**Matching a prescribed transverse speed of sound within crystals of four elements**

Among 12 crystals of four elements, one with a transverse speed of sound of 2.51 km/s within 0.06 km/s is sought. Candidates are calculated one after another using PET-OMat-S in UPET. From earlier calculations, the candidates have the following values of mean nearest-neighbour distance.

| candidate | structure | mean nearest-neighbour distance (Å) |
|---|---|---|
| TiNb4CN4 | R3m | 2.188 |
| Mn2Ni3Pd2Pt | Pmm2 | 2.604 |
| Zr2TaWN2 | P4mm | 2.245 |
| Ni2CuAuSn2 | P-3m1 | 2.640 |
| CoNi2Cu4Ir | Pm | 2.520 |
| MnZnAlCu | P4mm | 2.595 |
| ZrTaCo4Si4 | Cmmm | 2.351 |
| CoNiPtRu | Pmmm | 2.590 |
| Hf2Nb2CN3 | Pm | 2.214 |
| HfCoPdSi2 | Cmme | 2.410 |
| ZrHfCo4Si4 | Cmmm | 2.369 |
| Pd2PtWSi4 | Pm | 2.493 |

Among crystals of four elements, a larger mean nearest-neighbour distance has in earlier results mostly gone together with a lower transverse speed of sound, and the selection follows this relation. Calculated first, HfCoPdSi2 has a transverse speed of sound of 2.79 km/s. A result above the target calls for a crystal with a larger mean nearest-neighbour distance. The next candidate, Pd2PtWSi4 (2.493 Å), gives 2.48 km/s. This crystal thus meets the target of 2.51 km/s within the tolerance and ends the search after two runs.